We search 10 crystals of space group Cmcm for a formation energy of −1.00 eV/atom, within 0.06 eV/atom, calculating one candidate after another with PBEsol as implemented in VASP. Each candidate's mean nearest-neighbour distance has been calculated before, and the values are gathered here.

| candidate | mean nearest-neighbour distance (Å) |
|---|---|
| MgVO3 | 1.824 |
| FeAsO4 | 1.746 |
| K2LiTe3 | 3.171 |
| TiGe | 2.544 |
| CsCu2Cl3 | 2.484 |
| MgAgPO4 | 1.722 |
| EuRh2SiAs | 2.524 |
| LiTi2N3 | 1.933 |
| AlRhRu | 2.527 |
| TlCuO | 2.157 |

Among crystals of space group Cmcm, earlier results indicate that the mean nearest-neighbour distance and the formation energy tend to rise together. This is used to guide the choice. We begin with TiGe, whose formation energy comes out as −0.67 eV/atom. With the result above the target, we try CsCu2Cl3, whose mean nearest-neighbour distance of 2.484 Å is smaller. Its result is −1.00 eV/atom. That settles it: this is the crystal the search set out to find.